The question here is which of 12 films that contain yttrium has an ionisation energy of 3.211 eV, within 0.100 eV. The ionisation energy is calculated one candidate at a time with PBEsol in Quantum ESPRESSO 7.5.

For each candidate, the mean nearest-neighbour distance is already known from previous calculations. The values are:

<table>
<tr><th>candidate</th><th>crystal structure</th><th>film</th><th>mean nearest-neighbour distance (Å)</th></tr>
<tr><td>YScInN3(110)</td><td>I4mm</td><td>9.4 Å</td><td>2.233</td></tr>
<tr><td>YN(001)</td><td>rock salt</td><td>14.6 Å</td><td>2.362</td></tr>
<tr><td>Y2Si2O7(110)</td><td>C2/m</td><td>10.7 Å</td><td>1.738</td></tr>
<tr><td>YSc2InN4(100)</td><td>I-4m2</td><td>4.6 Å</td><td>2.166</td></tr>
<tr><td>YTeF(11-20)</td><td>R-3m</td><td>6.1 Å</td><td>2.551</td></tr>
<tr><td>YVO4(100)</td><td>I4_1/amd</td><td>3.6 Å</td><td>1.800</td></tr>
<tr><td>YAlN2(11-20)</td><td>P3m1</td><td>8.6 Å</td><td>1.980</td></tr>
<tr><td>YVPb2O6(010)</td><td>Amm2</td><td>6.2 Å</td><td>1.945</td></tr>
<tr><td>Y2HfSiO7(010)</td><td>Cm</td><td>4.6 Å</td><td>1.848</td></tr>
<tr><td>YTaO4(010)</td><td>P2_1/c</td><td>9.9 Å</td><td>1.954</td></tr>
<tr><td>Y2O3(0001)</td><td>R-3c</td><td>14.9 Å</td><td>2.179</td></tr>
<tr><td>Y2ScInN4(110)</td><td>P4mm</td><td>9.5 Å</td><td>2.259</td></tr>
</table>

The choice of candidates is guided by earlier results for films that contain yttrium, in which a larger mean nearest-neighbour distance mostly came with a lower ionisation energy.

We start with YAlN2(11-20), which gives 3.892 eV.

The result lies above the target. We therefore move to a larger mean nearest-neighbour distance and calculate YSc2InN4(100) (2.166 Å), which yields 3.616 eV.

Following a straight line through the last two results, the target should lie near a mean nearest-neighbour distance of 2.439 Å. The closest remaining candidate, YN(001) at 2.362 Å, gives 3.276 eV.

The search is complete after three runs, with this crystal as the result.